Finding the strain along [110] under uniaxial stress that gives ScN (rock salt) a chosen mean nearest-neighbour distance

At which strain along [110] under uniaxial stress does the mean nearest-neighbour distance of ScN (rock salt) reach 2.2194 Å, within 0.0020 Å? Calculations with AM05 in SIESTA 5.4.2 answer this. Calculations are available only at -3.6, -2.4, -1.2 and 0 %.

The search starts at 0 %, which gives 2.2372 Å.

So far the result is too high, and stretching a crystal usually moves its atoms apart. The search therefore continues with -2.4 %, giving 2.2151 Å.

The target lies between the results at -2.4 % and 0 %, so the next run is at -1.2 %, between them. It gives 2.2263 Å.

The neighbouring settings -2.4 % and -1.2 % bracket the target of 2.2194 Å, but neither result lies within the tolerance. The closest is -2.4 %, with 2.2151 Å. A straight line between the two results reaches the target at about -1.9 %.